The task is to find, among 10 crystals that contain lanthanum, a crystal with a formation energy of -1.011 eV/atom, within 0.100 eV/atom. The formation energy is computed for one candidate after another, using MACE-MPA-0 in MACE. Earlier calculations give the volume per atom of each candidate. The table below lists these values.

| candidate | structure | volume per atom (Å³) |
|---|---|---|
| LiLaCdP2 | Pmmm | 20.3 |
| La2HfTe2N2 | P-6m2 | 23.3 |
| LaMgAlO4 | Aem2 | 13.6 |
| LaNbSn2O6 | P4/mmm | 16.4 |
| LaNdO3 | P3m1 | 16.1 |
| NaLaZr2O6 | Imm2 | 13.9 |
| LaO | rock salt | 16.6 |
| La2MgTiO6 | P2_1/c | 12.5 |
| La3ScCl4O4 | I4mm | 18.9 |
| LaCoP3 | C2/m | 21.1 |

For crystals that contain lanthanum, earlier results link the volume per atom to the formation energy. A larger volume per atom mostly comes with a higher formation energy. The search follows this trend.

1. A first calculation for LaNdO3 yields a formation energy of -3.551 eV/atom.
2. The result falls short of the target. The next candidate should have a larger volume per atom. We take La2HfTe2N2, whose volume per atom is 23.3 Å³, and obtain -1.051 eV/atom.

This lies within the tolerance. The search therefore stops at this crystal.